# Setting the volume per atom of Ba2ZrTiO6 (P4/mmm) by biaxial strain in the (110) plane

Target: a volume per atom of 14.167 Å³ for Ba2ZrTiO6 (P4/mmm), to within 0.040 Å³, by varying the biaxial strain in the (110) plane. Calculations were done with PET-MAD-S 1.6 in UPET. The settings open to us are limited to -2, -1, 0, +1 and +2 %.

The first run, at 0 %, gives 13.770 Å³. The value so far is too low. Since stretching a crystal usually gives it more volume, the next run uses +1 %, which gives 13.966 Å³. Drawing a straight line through the last two results suggests about +2.0 %. The nearest setting we can use is +2 %, giving 14.166 Å³. This is close enough to 14.167 Å³, and the search ends after three runs.